Using r2SCAN in VASP 6.6.1, I searched for the biaxial strain in the (0001) plane that gives MgCdGeSnO6 (R3) a minimum direct gap of 2.435 eV, within 0.020 eV. Runs were possible only at -3, -1.5, 0, +1.5 and +3 %, so the answer is limited to these settings.

I start at -3 %, which gives 2.492 eV. At the extreme setting used first, the computed value is too high. The remaining settings lie on a single side, and -1.5 % is taken next. It gives 2.434 eV. This is within the tolerance, so I stopped after two runs. Between the runs, interpolation gives about -1.53 % for exactly 2.435 eV.